The minimum direct gap of crystals of space group Cm and the search for a wanted value

Which of 13 crystals of space group Cm has a minimum direct gap of 0.9 eV, within 0.1 eV? Calculations with LDA in GPAW answer this, one candidate at a time. The geometries on which these values rest were obtained earlier by relaxation with PBEsol.

Each candidate's mean atomic mass is known beforehand, as the following table shows.

| candidate | mean atomic mass (u) |
|---|---|
| YSc3Al2N6 | 30.15 |
| AlGa4BAs6 | 63.85 |
| AlGa4InN6 | 42.06 |
| AlGa4BN6 | 33.39 |
| AlGaInAs3 | 72.72 |
| MgCd5TeSe5 | 92.40 |
| AlGa4As4P | 63.65 |
| GaSb2N3 | 59.21 |
| AlGa4BP6 | 41.88 |
| AlGaIn2Se6 | 80.02 |
| Ga3AsP2 | 57.67 |
| AlGa3O6 | 33.21 |
| MgZnSe2 | 61.91 |

Earlier results for crystals of space group Cm show that those with a higher mean atomic mass mostly have a smaller minimum direct gap. This guides the choice among the candidates.

1. Taking YSc3Al2N6 as the first candidate, we obtain a minimum direct gap of 2.5 eV.
2. Being too high, this points towards a higher mean atomic mass. The candidate AlGa4BAs6, with a mean atomic mass of 63.85 u, gives 0.2 eV.
3. Joining the last two results by a straight line suggests a mean atomic mass of about 53.59 u for the target. Among the crystals not yet calculated, Ga3AsP2, with 57.67 u, lies nearest, and its result is 1.2 eV.
4. On a linear estimate from the last two results, the target corresponds to a mean atomic mass of roughly 59.52 u. The closest remaining candidate is GaSb2N3, at 59.21 u, which yields 0.9 eV.

This meets the target 0.9 eV within the tolerance, and the search among the crystals concludes after four runs.